### Finding the pressure that gives GeSn2N4 (Pm) a chosen mean nearest-neighbour distance

For GeSn2N4 (Pm), the mean nearest-neighbour distance should reach 1.926 Å, within 0.001 Å. The pressure needed is found with PBEsol in the unnamed code. The choice is limited to 0, 2, 4 and 6 GPa, since runs are possible only there.

The first result, at 0 GPa, is 1.940 Å.

2 GPa comes next and gives 1.933 Å. It was chosen because the value so far is too high and pressure usually brings the atoms closer together.

Through the last two results, a straight line meets the target at about 4.0 GPa, so the next run is at 4 GPa. It gives 1.927 Å.

That is close enough to 1.926 Å. The search needed three runs in all.